Which biaxial strain in the (001) plane gives AlGa4As5 (I-4) a band gap of 0.62 eV, within 0.01 eV? Runs with PBEsol in GPAW 26.7.0 settle it. Calculations can be done at 0, +0.5, +1 and +1.5 % and at no other setting.

The search starts at 0 %, with a result of 0.69 eV.

Starting at the extreme setting left a value that is too high. Every remaining setting lies on one side. The next run uses +0.5 % and gives 0.62 eV. This meets the target of 0.62 eV within the tolerance, and the search ends after two runs.